Among 13 crystals that contain yttrium, we look for an effective hole mass of 2.953 mₑ, within 0.090 mₑ, and run PBEsol in VASP on one candidate at a time.

Each candidate already has a calculated band gap, shown in the table.

```
candidate    structure  band gap (eV)
Y2AlGa3N6           P1          2.387
Y5ScTa2O14        C2/m          3.400
YAl2InN4          Pmmm          0.934
YSc3In2N6         C2/m          0.653
Y2Al3B3N8           Pm          1.289
LiYO2         P6_3/mmc          3.350
CaY2Se4           P2/m          0.986
CsRbY2Cd2N4       P222          0.331
YAlGaBiO6           R3          2.904
LaLuYAlO6           R3          3.966
YHO2              Pnma          4.873
Na3CaYSe4        P-43m          2.455
LaY3O6            P3m1          3.983
```

Earlier work on crystals that contain yttrium shows the effective hole mass mostly rising together with the band gap, so candidates with a larger band gap are expected to have a larger effective hole mass. For Y2Al3B3N8, the first candidate, we obtain an effective hole mass of 1.467 mₑ. Too low. The next candidate, LaY3O6, has a larger band gap (3.983 eV) and yields 1.088 mₑ. The rule of thumb fails for LaY3O6, whose result moves away from the target, showing that the band gap does not settle everything. The search proceeds. Since the value lies below the target, we choose a larger band gap and calculate YHO2 (4.873 eV), which gives 2.919 mₑ. The search therefore ends with this crystal after three runs.